We look for the biaxial strain in the (001) plane that brings the density of Y2Re4SiGeC2 (Amm2) to 10.80 g/cm³, to within 0.02 g/cm³, with PBE calculations run in GPAW 26.7.0. You can run the calculation at 0, +0.8, +1.6 and +2.4 %, but at no other setting.

A first calculation at 0 % yields 10.91 g/cm³. So far the result is too high, and stretching a crystal usually lowers its density. The search therefore moves to +1.6 % and obtains 10.71 g/cm³. A straight line through the last two results points to roughly +0.88 %. We take +0.8 %, the nearest setting available, and get 10.81 g/cm³. That meets the target 10.80 g/cm³ within the tolerance. Search complete after three runs.